### On the biaxial strain in the (0001) plane required for a chosen density in Hf4Al2CN (P-3m1)

Using SIESTA 5.4.2 at the LDA level, we search for the biaxial strain in the (0001) plane at which Hf4Al2CN (P-3m1) attains a density of 10.56 g/cm³, to within 0.01 g/cm³. The search is restricted to the discrete settings 0, +0.5, +1 and +1.5 %.

An initial run at 0 % yields 10.68 g/cm³. The result to date is too high. It is established that stretching a crystal usually lowers its density, so the search continues with +0.5 %, for which a value of 10.62 g/cm³ is obtained. A straight line through the last two runs reaches the target at approximately +1.00 %. The nearest available setting, +1 %, gives 10.56 g/cm³. This value meets the target within the tolerance, and no further calculations are required.